Search among 11 elemental crystals for an elastic constant C11 of 123.27 GPa, within 20.00 GPa. Method: PW91 in VASP 6.6.1, one candidate per run. Previously calculated mean nearest-neighbour distances of the candidates are as follows.

\begin{tabular}{lrr}
\hline
candidate & structure & mean nearest-neighbour distance (Å) \\
\hline
Pt & fcc & 2.815 \\
Pd & fcc & 2.790 \\
Ir & fcc & 2.747 \\
Au & fcc & 2.945 \\
K & bcc & 4.571 \\
Al & fcc & 2.862 \\
W & bcc & 2.763 \\
Ge & P4\_32\_12 & 2.529 \\
V & bcc & 2.593 \\
Cs & bcc & 5.312 \\
Si & P6\_3/mmc & 2.363 \\
\hline
\end{tabular}

The choice relies on earlier results for elemental crystals: where the mean nearest-neighbour distance is larger, the elastic constant C11 is mostly lower.

W is calculated first: 505.31 GPa. Above target. K, whose mean nearest-neighbour distance is larger at 4.571 Å, gives 4.03 GPa. The value is too low. Al, with a smaller mean nearest-neighbour distance of 2.862 Å, comes next and gives 108.61 GPa. This meets the target. Result: Al, 108.61 GPa, after three runs.